Among 9 crystals of space group P2/m, a crystal with a minimum direct gap of 2.750 eV, within 0.070 eV, is sought. Candidates are calculated one after another with HSE06, using VASP 6.6.1. All calculations used structures that had previously been relaxed with LDA.

The mean atomic mass is already known for each candidate and is listed in the following table.

```
candidate  mean atomic mass (u)
InCdS2Cl                   65.4
ScCdS2Cl                   51.4
Sc2AlInN4                  36.0
ZrHf3O8                    62.9
FeRuS4                     47.5
AlCdS2Cl                   47.8
HfTi3O8                    37.5
ZrTi3O8                    30.2
FeRuSe4                    78.8
```

For crystals of space group P2/m, the minimum direct gap is mostly smaller where the mean atomic mass is higher, according to earlier results. This relation informs the selection. The first candidate is InCdS2Cl, with a calculated minimum direct gap of 1.813 eV. The result lies below the target. Moving to a lower mean atomic mass, the next candidate is AlCdS2Cl (47.8 u), which gives 2.784 eV. This crystal is therefore the one sought, and the search ends here.